At which strain along [0001] under uniaxial stress does the volume per atom of LiNb2AgO6 (R32) reach 11.36 Å³? We allow a tolerance of 0.01 Å³ and find the answer with PBEsol calculations in Quantum ESPRESSO. To answer this, we work with a short list of settings: -1, 0, +1 and +2 %. No other settings can be used for the runs.

Our first calculation is at +2 %, and the result is 11.40 Å³. The value so far is too high. We know that stretching a crystal usually gives it more volume, so the next setting should lie on the side this points to. We try +1 %, which gives 11.36 Å³. Because this is within the tolerance, the search is finished after two runs.